# Tuning the uniaxial stress of CdS (wurtzite) by strain along [0001] under uniaxial stress

At which strain along [0001] under uniaxial stress does the uniaxial stress of CdS (wurtzite) come to -0.7 GPa, within 0.1 GPa? Calculations with AM05 in VASP answer this. Runs are available only at the following settings: -2, -1, +1 and +2 %.

Starting at +2 %, the calculation gives 1.4 GPa.

The value so far is too high. Since more stretching needs more tensile stress, the next setting to try is +1 %, and it gives 0.7 GPa.

A linear estimate based on the last two runs suggests -1.0 %. Since -1 % is the nearest setting available, that is where the next run goes. It gives -0.7 GPa.

That is within the tolerance, so the search ends here.